The task is to pick, from 10 crystals of space group C222, one with a minimum optical phonon frequency of 35 cm⁻¹, allowing 3 cm⁻¹ either way. The minimum optical phonon frequency of each candidate is calculated with PET-OMat-S in UPET, one at a time.

We begin with what earlier calculations tell us: the bulk modulus of every candidate, shown in the table below.

| candidate | bulk modulus (GPa) |
|---|---|
| NbMo2Ge6 | 148.8 |
| Zr2CrSi6 | 130.9 |
| PdPtSn8 | 50.0 |
| HfTa2Si6 | 166.7 |
| Zr3TaSi8 | 131.3 |
| AlGa5As6 | 60.5 |
| Mg3Te2Se | 41.9 |
| ZrTi2NbO8 | 173.9 |
| Si2Ge3Sn | 59.9 |
| TiNbSi3Ge | 150.4 |

Our choice was guided by earlier results for crystals of space group C222, which show that those with a higher bulk modulus mostly also have a higher minimum optical phonon frequency.

First we calculate Si2Ge3Sn, which gives 61 cm⁻¹. We need to bring the value down, so the next crystal should have a lower bulk modulus. We pick Mg3Te2Se (41.9 GPa) and get 35 cm⁻¹. With this result the crystal meets the requirement, and the search stops.